Using PBEsol in VASP 6.6.1, we vary the biaxial strain in the (001) plane for Fe2Ni4PdPt (Pmmm) until its strain normal to the plane comes to 2.206 %, within 0.200 %. Runs are possible only at the following settings: -2, -1, +1 and +2 %.

Starting at +1 %, we get -1.122 %. So far the result is too low, and a crystal that is stretched in a plane usually gets thinner across it. That points to -1 % as the next setting. It gives 1.125 %. A linear estimate from the last two runs puts the target near -2.0 %. We run at -2 %, the closest setting available, and get 2.240 %. This result is close enough to 2.206 %, so we stop here.